The target is a mean nearest-neighbour distance of 2.153 Å for SiGe3C (R3m), with a tolerance of 0.001 Å. The setting to be varied is the strain along [0001] under uniaxial stress. All runs use PBEsol in VASP 6.6.1. Runs are possible at -3, -2, -1 and 0 %, and at no other setting.

We begin at 0 %. The result is 2.163 Å. The current value is too high. We recall that stretching a crystal usually moves its atoms apart. This points to -2 % as the next setting, and the calculation gives 2.153 Å. This lies within the tolerance of the target, so the search ends.